Target: strain normal to the plane of YSc2In3N6 (Cm) equal to 2.58 % (tolerance 0.20 %). Varied: biaxial strain in the (001) plane. Method: MACE-MPA-0, MACE 0.3.16. The data set contains runs at -2.4, -1.2, +1.2 and +2.4 % and at no other settings.

The first run, at +2.4 %, gives -1.96 %. Value so far: too low. Physically, a crystal that is stretched in a plane usually gets thinner across it. The search therefore moves to -1.2 %, with the result 1.15 %. A linear estimate based on the last two runs gives -2.9 %. The closest available setting is -2.4 %. It yields 2.51 %. With 2.51 % at -2.4 %, the target of 2.58 % is met after three runs.